# The density of Ag5Cl4F (I4/mmm) as we varied the biaxial strain in the (001) plane

We wanted to find the biaxial strain in the (001) plane at which Ag5Cl4F (I4/mmm) had a density of 5.752 g/cm³, give or take 0.010 g/cm³. For that we ran PBEsol in VASP. Only the settings -1.2, 0, +1.2 and +2.4 % are admissible for the calculations.

To begin with we ran at 0 %, and the result was 5.709 g/cm³. At this point the value was too low. We knew that stretching a crystal usually lowers its density, so we moved to -1.2 %, which gave 5.779 g/cm³. So the search ended without a setting that hit 5.752 g/cm³. The results for -1.2 % and 0 % sat on either side of it, and no setting lay between those two. Neither was within the tolerance. The nearer was -1.2 %, giving 5.779 g/cm³. By linear interpolation the target would have been reached at about -0.7 %.